Which of 8 films with (010) faces that contain sulfur has an electron affinity of 4.247 eV, within 0.020 eV? The electron affinity is calculated for one candidate at a time with LDA in CP2K.

The mean nearest-neighbour distance of each candidate is known from earlier calculations and is listed in the table below.

| candidate | crystal structure | film | mean nearest-neighbour distance (Å) |
|---|---|---|---|
| SnPb2S3(010) | Immm | 8.8 Å | 2.791 |
| K3S2Cl3O7(010) | – | 8 Å, S at the surface | 1.794 |
| Ge3TeSeS(010) | Cm | 9.9 Å | 2.490 |
| GeSnS2(010) | Cm | 7.8 Å | 2.466 |
| BiSbTe2S(010) | Pm | 6.3 Å | 2.714 |
| Zn3Hg2SeS4(010) | Imm2 | 4.0 Å | 2.287 |
| SnS(010) | Pnma | 8.1 Å | 2.525 |
| Ge2TeS(010) | Cm | 8.0 Å | 2.505 |

A guide for the search comes from earlier results for films with (010) faces that contain sulfur. Within this group, a larger mean nearest-neighbour distance mostly goes with a larger electron affinity. Candidate 1 is GeSnS2(010), giving 4.021 eV. The result lies below the target, which points to a larger mean nearest-neighbour distance. The next candidate is SnS(010), with 2.525 Å, and it gives 4.307 eV. Because the last result exceeds the target, Ge3TeSeS(010) is taken next for its smaller mean nearest-neighbour distance of 2.490 Å. Its result is 4.228 eV. This crystal is the one that was looked for, so the search ends here.